**Search among films that contain lithium for a set ionisation energy**

The aim is to find which of 8 films that contain lithium has an ionisation energy of 7.412 eV, to within 0.100 eV. The ionisation energy is calculated for one candidate at a time with PBE0@PBE in GPAW. All structures used here had previously been relaxed with PBE.

The band gap of each candidate, known from earlier calculations, is listed below.

```
candidate         crystal structure    film  band gap (eV)
LiZnP(110)             half-Heusler  18.3 Å           2.61
Li2CN2(100)                  I4/mmm   7.4 Å           5.29
Li3Sb(0001)                P6_3/mmc   8.3 Å           2.28
Li2NbBiO6(11-20)                R-3   7.9 Å           3.09
Li2SnN2(10-11)                P-3m1   7.6 Å           2.64
LiInSe2(010)                 Pna2_1  17.1 Å           3.26
Li2CO3(001)                    C2/c  11.5 Å           7.52
Na2LiGaAs2(110)                Cmce  13.9 Å           1.96
```

Earlier results for films that contain lithium show that those with a larger band gap mostly have a higher ionisation energy, which guides the choice of candidate.

The first calculation, for Na2LiGaAs2(110), gives an ionisation energy of 4.846 eV. This is too low, so a crystal with a larger band gap is tried next: Li2CN2(100), whose band gap is 5.29 eV. It gives 6.156 eV. Since this lies below the target, the next candidate is Li2CO3(001), with a larger band gap of 7.52 eV. It gives 7.924 eV. The search ended without a match. Going by the results so far and the rule that guided the search, the wanted crystal should have a band gap between 5.29 eV and 7.52 eV, but none of the untried candidates falls within that range. The closest result was that of Li2CO3(001), at 7.924 eV.